Of 11 crystals of space group I-4m2, the aim was to identify one with a minimum optical phonon frequency of 82.27 cm⁻¹, to within 3.00 cm⁻¹. The minimum optical phonon frequency was obtained with PET-MAD-S 1.6 in UPET 0.3.1, candidate by candidate.

Earlier calculations had provided the bulk modulus for every candidate. These values are given in the following table.

```
candidate   bulk modulus (GPa)
In5Sb4As                    46
ZrBN2Cl                    146
In2CuAsS2                   64
Nb4CN2                     238
Mg3Hg2Te5                   36
AlGa2BiAs2                  58
CaMgNF                      88
AlGa2As2N                   91
Hg3SeS2                     51
AlIn2As2N                   79
GaIn2Sb3                    44
```

For crystals of space group I-4m2, a higher bulk modulus had mostly coincided with a higher minimum optical phonon frequency in earlier results, so candidates were selected with this in mind. The first candidate was Hg3SeS2, whose minimum optical phonon frequency came out as 21.93 cm⁻¹. To bring the value up, the search moved to a higher bulk modulus: ZrBN2Cl, with 146 GPa, gave 160.70 cm⁻¹. From the last two results, a straight line suggested a bulk modulus of about 92 GPa. Among those left, AlGa2As2N was nearest at 91 GPa, and its result was 82.35 cm⁻¹. This crystal therefore matched the target of 82.27 cm⁻¹, and the search was complete after three runs.